Finding the right biaxial strain in the (0001) plane for a chosen mean nearest-neighbour distance in BN (P6_3/mmc)

The goal is a mean nearest-neighbour distance of 1.4343 Å for BN (P6_3/mmc), give or take 0.0020 Å. The question is what biaxial strain in the (0001) plane gets there. We use rev-vdW-DF2 calculations in VASP 6.6.1 to find out. Runs were possible at a fixed set of settings only. These were -1.5, -0.75, 0, +0.75 and +1.5 %.

A first calculation at +1.5 % gives 1.4709 Å.
The current value is too high. Here the physics helps, since stretching a crystal usually moves its atoms apart. The next setting is therefore +0.75 %. It gives 1.4600 Å.
A linear estimate from the last two results points to about -1.02 %. We run the closest setting, -0.75 %, and get 1.4383 Å.
Right direction, too small a step. At -1.5 %, further on, the result is 1.4274 Å.
So the search stops here. The results for -1.5 % and -0.75 %, which are neighbours, enclose 1.4343 Å. Still, neither is within the tolerance. The closer result belongs to -0.75 %: 1.4383 Å. A straight line between the two would meet the target at about -1.03 %.